### LaClO (P4/nmm): finding the biaxial strain in the (001) plane that gives the wanted density

We look for the biaxial strain in the (001) plane at which the density of LaClO (P4/nmm) reaches 5.37 g/cm³, within 0.01 g/cm³, and answer this with PBE calculations in VASP. We restrict the search to -3, -1.5, 0, +1.5 and +3 %, since the setup allows runs at these settings only.

We begin with a run at 0 %, which gives 5.31 g/cm³. The last run leaves the value too low. It is known that stretching a crystal usually lowers its density. Accordingly, the next run takes −3 %, giving 5.39 g/cm³. The target lies between the results at −3 % and 0 %, so we run −1.5 % next, which lies between them. It gives 5.36 g/cm³. The result matches 5.37 g/cm³ within the tolerance, and the search stops after three runs.

We list the runs from this report in the table below, keeping the order in which they were made.

| strain (%) | density (g/cm³) |
|---|---|
| 0 | 5.31 |
| −3 | 5.39 |
| −1.5 | 5.36 |